The question was at which strain along [11-20] under uniaxial stress the density of LiTiSnBiO6 (R3) reaches 6.633 g/cm³, within 0.005 g/cm³. We answered it with PBEsol calculations in the unnamed code. Runs were only possible at 0, +0.75, +1.5 and +2.25 %.

At +0.75 %, the first calculation gave 6.665 g/cm³.

Because stretching a crystal usually lowers its density and the last result was too high, the next setting followed directly: +2.25 %. Its run gave 6.595 g/cm³.

A straight line through the last two runs reached the target at about +1.44 %. The nearest available setting was +1.5 %, which gave 6.634 g/cm³.

With that, the target was met and the search was closed.